## Tuning the mean nearest-neighbour distance of CaHfTe3 (Pnma) by adjusting the share of Hf replaced by Zr

Calculations with PET-MAD-S 1.6, run in UPET, are used to find the share of Hf replaced by Zr that brings the mean nearest-neighbour distance of CaHfTe3 (Pnma) to 2.9427 Å, allowing 0.0009 Å either way. Only certain settings are open to the calculations here, namely 0, 25, 50, 75 and 100 %.

The opening run is made at 100 % and returns 2.9510 Å. The search began at an extreme setting, and the result came out too high. That leaves settings on one side only. Trying 50 % next gives 2.9344 Å. On a straight line through the last two points, the target falls at about 75 %. The closest setting we can use is 75 %, and it yields 2.9424 Å. The result is within the tolerance, so the search finishes after three runs.